The task is to find the biaxial strain in the (0001) plane at which the volume per atom of Zn2AlGa3O8 (R-3m) reaches 10.550 Å³, within 0.020 Å³, using MACE-MPA-0 calculations in MACE 0.3.16. The available settings were limited to -1.5, -0.75, 0, +0.75 and +1.5 %.

At +1.5 %, the first run yields 10.770 Å³.

It is known that stretching a crystal usually gives it more volume. With the current value too high, this points to 0 %, and the result there is 10.555 Å³. That result lies close enough to 10.550 Å³, so no further run is needed.